Matching a wanted transverse speed of sound among crystals of space group I-42d

We look for a crystal among 11 crystals of space group I-42d with a transverse speed of sound of 1.964 km/s, to within 0.080 km/s. Each run covers one candidate, with MACE-MPA-0 in MACE 0.3.16.

Known mean atomic masses of the candidates:

| candidate | mean atomic mass (u) |
|---|---|
| SiO2 | 20.03 |
| GeO2 | 34.88 |
| SiSe2 | 62.01 |
| Ge2SnN4 | 45.71 |
| GaAgSe2 | 83.88 |
| CuSnP2 | 61.05 |
| ZnCl2 | 45.43 |
| ZnSnSb2 | 106.90 |
| GeS2 | 45.58 |
| NaGaSe2 | 62.66 |
| GeSe2 | 76.86 |

Among crystals of space group I-42d, a higher mean atomic mass has mostly gone with a lower transverse speed of sound in earlier results, and the choice follows this.

Run 1, GeSe2: 1.585 km/s. This is too low, so next is a crystal with a lower mean atomic mass: NaGaSe2, with 62.66 u. It gives 1.470 km/s. The result for NaGaSe2 runs against the rule of thumb, showing that mean atomic mass is not the only factor. We continue. Since the value is too low, we pick Ge2SnN4, whose mean atomic mass is lower at 45.71 u. The result is 3.347 km/s. A straight line through the last two results puts the target at a mean atomic mass of about 58.20 u. Of the remaining candidates, CuSnP2 comes nearest (61.05 u) and gives 2.228 km/s. Linear estimate from the last two results: mean atomic mass about 64.67 u. Nearest remaining: SiSe2, with 62.01 u, giving 1.966 km/s. With the target, 1.964 km/s, met, this is the crystal sought. The search ends after five runs.